We want the mean nearest-neighbour distance of MgS (P6_3mc) to be 2.4262 Å, within 0.0020 Å. The question is which biaxial strain in the (0001) plane gives this. Calculations with LDA in GPAW answer it. A calculation is possible at -2.4, -1.2, 0, +1.2 and +2.4 %, but at no other setting.

We start at 0 %. The result is 2.4193 Å. We have a value that is too low. It is known that stretching a crystal usually moves its atoms apart. This points to +2.4 % as the next setting. That run gives 2.4310 Å. A straight line through the last two runs reaches the target at about +1.4 %. The nearest setting available is +1.2 %. It gives 2.4268 Å. This is within the tolerance, so the search ends.

We now collect the runs in one table. They appear in the order in which they were made.

\begin{tabular}{lr}
\hline
strain (\%) & mean nearest-neighbour distance (Å) \\
\hline
0 & 2.4193 \\
2.4 & 2.4310 \\
1.2 & 2.4268 \\
\hline
\end{tabular}